The aim here is to find the biaxial strain in the (001) plane at which NbMoO5 (Amm2) has a volume per atom of 13.373 Å³ to within 0.030 Å³. We address this with PBEsol in the unnamed code. Runs are available at -2.4, -1.2, 0, +1.2 and +2.4 % and at no other settings.

A first run at -2.4 % returns 13.039 Å³. The value so far is too low. Since stretching a crystal usually gives it more volume, the next run moved to -1.2 %, which gave 13.235 Å³.

Following a straight line through the two most recent runs, we expect the target around -0.4 %. At 0 %, the nearest available setting, we obtain 13.370 Å³. This is close enough to 13.373 Å³ to satisfy the tolerance, and the search stops at this point.

The runs are gathered below, in the same order in which they were performed.

| strain (%) | volume per atom (Å³) |
|---|---|
| -2.4 | 13.039 |
| -1.2 | 13.235 |
| 0 | 13.370 |